Which of 10 crystals of space group Pmmm that contain molybdenum has a formation energy of −0.1191 eV/atom, within 0.0100 eV/atom? The formation energy is calculated with r2SCAN in VASP 6.6.1, one candidate at a time. The mean nearest-neighbour distance of every candidate is known from previous calculations and is tabulated as follows.

<table>
<tr><th>candidate</th><th>mean nearest-neighbour distance (Å)</th></tr>
<tr><td>TaNbAl12Mo2</td><td>2.684</td></tr>
<tr><td>VNi4Mo</td><td>2.496</td></tr>
<tr><td>TaW2Mo</td><td>2.760</td></tr>
<tr><td>MoTe3O12</td><td>1.879</td></tr>
<tr><td>Nb3Ru4Mo</td><td>2.702</td></tr>
<tr><td>HfTi2MoSi4</td><td>2.585</td></tr>
<tr><td>NbWMo6</td><td>2.737</td></tr>
<tr><td>AgPtW3Mo3</td><td>2.797</td></tr>
<tr><td>ZrMoSiGe</td><td>2.669</td></tr>
<tr><td>Ti2VMoSi4</td><td>2.518</td></tr>
</table>

For crystals of space group Pmmm that contain molybdenum, previous results indicate that the formation energy is mostly higher where the mean nearest-neighbour distance is larger. Candidates are chosen accordingly.

1. The calculation for Ti2VMoSi4, the first candidate, gives a formation energy of −0.3692 eV/atom.
2. The value lies below the target. The next candidate has a larger mean nearest-neighbour distance: Nb3Ru4Mo, at 2.702 Å, which gives −0.1153 eV/atom.

With the target at −0.1191 eV/atom, this result is close enough, and the search concludes with this crystal.